**Crystals that contain phosphorus screened for a target net spin moment per atom**

Calculations with PBE in VASP are used to search 12 crystals that contain phosphorus. The target is a net spin moment per atom of 2.0 μB, with a tolerance of 0.1 μB. One candidate is calculated at a time.

We begin with known results. Earlier calculations provide the mean nearest-neighbour distance of each candidate, as listed below.

```
candidate  structure  mean nearest-neighbour distance (Å)
Cr2W2P3N        P3m1                                 2.31
MnMoP2         P-3m1                                 2.36
EuPd2AsP        P4mm                                 2.60
EuZnAlP2      P2_1/m                                 2.53
Ni2PBr           R3m                                 2.21
GdPd2P2       I4/mmm                                 2.50
Co2P           P-62m                                 2.21
NbMnP2         P-3m1                                 2.39
MgCo6P4        P-6m2                                 2.28
Mn4P           Pm-3m                                 2.34
HoP        rock salt                                 2.82
TaCrP2          P3m1                                 2.32
```

We draw on earlier results for crystals that contain phosphorus. In these, a larger mean nearest-neighbour distance usually comes with a larger net spin moment per atom. The search is guided accordingly.

We begin with GdPd2P2. The result is 1.4 μB.

This is too low. The next candidate should have a larger mean nearest-neighbour distance. We take EuPd2AsP, with a mean nearest-neighbour distance of 2.60 Å. It gives 1.4 μB.

The result lies below the target. We therefore turn to a crystal with a larger mean nearest-neighbour distance: HoP, at 2.82 Å. Its value is 2.0 μB.

This is the crystal we were looking for.